Finding the right biaxial strain in the (001) plane for the mean nearest-neighbour distance of KSc3VP4 (P-43m)

We looked for the biaxial strain in the (001) plane that brings the mean nearest-neighbour distance of KSc3VP4 (P-43m) to 2.458 Å, with a tolerance of 0.001 Å, using LDA in VASP. The runs were limited to -2.4, -1.2, 0, +1.2 and +2.4 %, so no other settings were available to us.

The first run, at 0 %, gives 2.462 Å.

Since stretching a crystal usually moves its atoms apart and our value was too high, it made sense to try −1.2 % next. That run gave 2.458 Å.

This meets the target of 2.458 Å within the tolerance, which ends the search.